This brief records a search among 13 crystals that contain silicon for an elastic constant C13 of 73.5 GPa (tolerance 3.0 GPa). Each candidate is calculated in turn with UPET at the PET-OMat-S level. Earlier calculations provide the volume per atom for every candidate, as given in the following table.

```json
[
  {"candidate": "Ru6SiGe2 (P-6)", "volume per atom (Å³)": 14.31},
  {"candidate": "CuSiP2 (I-42d)", "volume per atom (Å³)": 18.04},
  {"candidate": "CoAg2SiTe4 (I-4)", "volume per atom (Å³)": 29.66},
  {"candidate": "HfSiGe2 (P3m1)", "volume per atom (Å³)": 25.05},
  {"candidate": "WSi4C5 (R3m)", "volume per atom (Å³)": 10.98},
  {"candidate": "HfSiS (P4/nmm)", "volume per atom (Å³)": 16.72},
  {"candidate": "Si3Ge2Sn2C3 (R3m)", "volume per atom (Å³)": 17.08},
  {"candidate": "Si3Ge3N8 (R3)", "volume per atom (Å³)": 10.68},
  {"candidate": "CoPd2Si6 (P-3m1)", "volume per atom (Å³)": 15.02},
  {"candidate": "Ti3FeSi4 (R3)", "volume per atom (Å³)": 14.20},
  {"candidate": "TiWSiC3 (P3m1)", "volume per atom (Å³)": 12.26},
  {"candidate": "ZrSi2SnC2 (P3m1)", "volume per atom (Å³)": 15.92},
  {"candidate": "CoPtSi2Ge2 (R-3m)", "volume per atom (Å³)": 15.66}
]
```

In earlier results for crystals that contain silicon, the volume per atom and the elastic constant C13 mostly move in opposite directions, so that a larger volume per atom tends to accompany a lower elastic constant C13. This informs the choice of candidate. WSi4C5 is calculated first. Its elastic constant C13 is 79.0 GPa. The result is too high, so a crystal with a larger volume per atom is taken next: TiWSiC3, with a volume per atom of 12.26 Å³. It gives 123.8 GPa. The value for TiWSiC3 runs counter to the rule of thumb, moving away from the target. Volume per atom is therefore not the sole guide, and further candidates are considered. Since the value exceeds the target, the next candidate has a larger volume per atom. This is CuSiP2 (18.04 Å³), which yields 75.7 GPa. With this result inside the tolerance, the crystal is identified and the search stops.